For Ge4Sn4Te9S3 (P1), the minimum direct gap should come to 0.35 eV, within 0.01 eV, and the task is to find the strain along [100] under uniaxial stress that does this. Calculations are made with rVV10 in VASP 6.6.1. The calculations can be set up at -4.5, -3, -1.5 and 0 %, and at no other settings.

First run: at -4.5 %, the value is 0.16 eV. Only one direction is open now. The first run used the setting at the edge of the range and fell short, so the next run uses -3 %. Its result is 0.26 eV. A linear estimate from the last two points puts the target near -1.7 %. I run at -1.5 %, the closest setting, and get 0.35 eV. With this result inside the tolerance, the search is complete after three runs.